**Finding the biaxial strain in the (010) plane at which ZrHfTi2N2 (P2_1) reaches a target density**

At which biaxial strain in the (010) plane does the density of ZrHfTi2N2 (P2_1) come to 7.915 g/cm³, within 0.010 g/cm³? This was determined from PBE calculations in VASP. Within this study, runs can be made at -3.6, -2.4, -1.2 and 0 % and at no other setting.

We started at 0 %, which gives 7.695 g/cm³. At this stage the result was too low. It is known that stretching a crystal usually lowers its density, so −1.2 % was chosen next, giving 7.760 g/cm³. At −3.6 %, the setting closest to the linear estimate of −4.1 %, the result is 7.917 g/cm³. This lies within the tolerance, and the search for 7.915 g/cm³ ended after three runs.

In the following table, the runs are collected in the order in which they were carried out.

| strain (%) | density (g/cm³) |
|---|---|
| 0 | 7.695 |
| −1.2 | 7.760 |
| −3.6 | 7.917 |